## Finding the thickness of a film with (0001) faces that gives SiO2 (P3_221) a desired mean nearest-neighbour distance

We ask at which thickness of a film with (0001) faces the mean nearest-neighbour distance of SiO2 (P3_221) reaches 1.602 Å, within 0.001 Å, and answer this with PBEsol calculations in VASP. Runs are available at 5.5, 9.1, 12.7 and 16.4 Å and at no other settings.

Our first calculation was done at 9.1 Å. It yields 1.595 Å.
The result is below the target, but from one run the direction to take is unclear. A run at 12.7 Å gives 1.602 Å.
This meets the target: at 12.7 Å, the result is 1.602 Å, after two runs in total.